Locating a crystal with a chosen band gap among crystals of space group Cmcm

Using HSE06 in VASP, we went through 11 crystals of space group Cmcm one candidate at a time, looking for one with a band gap of 6.603 eV, within 0.300 eV. Structural relaxation was carried out separately, with r2SCAN, ahead of these calculations.

The mean atomic mass is already known for every candidate and is listed below.

| candidate | mean atomic mass (u) |
|---|---|
| Ca4BiAsO | 66 |
| Al2O3 | 20 |
| VGaO4 | 31 |
| Ge | 73 |
| HfSi | 103 |
| TaSbO5 | 55 |
| CaHf2O5 | 60 |
| In | 115 |
| CsAg2Cl3 | 76 |
| ZrSi | 60 |
| MnSeO4 | 33 |

For crystals of space group Cmcm, earlier results indicate that the band gap is mostly smaller where the mean atomic mass is higher. We rely on this when choosing candidates.

We begin with TaSbO5, whose band gap comes out at 2.889 eV. The value lies below the target, so we move to Al2O3, whose lower mean atomic mass of 20 u should help. It gives 6.508 eV. This is close enough to 6.603 eV to satisfy the tolerance, and we take this crystal as the result.